**Matching a target bulk modulus within a set of crystals that contain oxygen**

This page tracks a search through 12 crystals that contain oxygen for a bulk modulus of 247 GPa within 10 GPa, with each candidate calculated separately in the unnamed code at the r2SCAN+D3(BJ)-ATM level.

Earlier calculations already give the volume per atom of each candidate, as listed in the table below.

```
candidate,structure,volume per atom (Å³)
Si3SnO8,Immm,8.809
ZrSi3O8,P2/m,8.935
SiO2,rutile,7.751
MgZn3Sn2O8,R-3m,11.381
ZrHfO4,Cmmm,12.657
Ba2AlSbO6,P4/mmm,12.754
SnO2,rutile,12.025
ZrHfO4,Pmmn,11.126
GeO2,rutile,9.259
VO2,rutile,9.673
KBa4P3O,I4/mcm,29.123
KBa4Sb3O,I4/mcm,36.068
```

Earlier results for crystals that contain oxygen show that those with a larger volume per atom mostly have a lower bulk modulus, and this guides which candidate to try next. For Si3SnO8, the first candidate, the calculation yields 277 GPa. The target lies below this value. The next crystal should have a larger volume per atom, and MgZn3Sn2O8, at 11.381 Å³, is chosen. Its result is 173 GPa. Fitting a straight line through the two most recent results gives a volume per atom of about 9.551 Å³, and the nearest remaining candidate, VO2 at 9.673 Å³, yields 243 GPa. With this result the search is complete, as this crystal is the one we set out to find.